Search over strain along [100] under uniaxial stress for a specified mean nearest-neighbour distance of GaAlP2 (P-4m2)

We require the strain along [100] under uniaxial stress that brings the mean nearest-neighbour distance of GaAlP2 (P-4m2) to 2.3543 Å (tolerance 0.0006 Å). Runs were made with GPAW at the PBEsol+D3(BJ) level. For this study, calculations are possible at -1.5, 0, +1.5 and +3 % and at no other setting.

The first run, at 0 %, gives 2.3513 Å. It is known that stretching a crystal usually moves its atoms apart. As the present value is too low, the next run uses +1.5 %, which returns 2.3543 Å. That is close enough to the target, and the search stops at this point.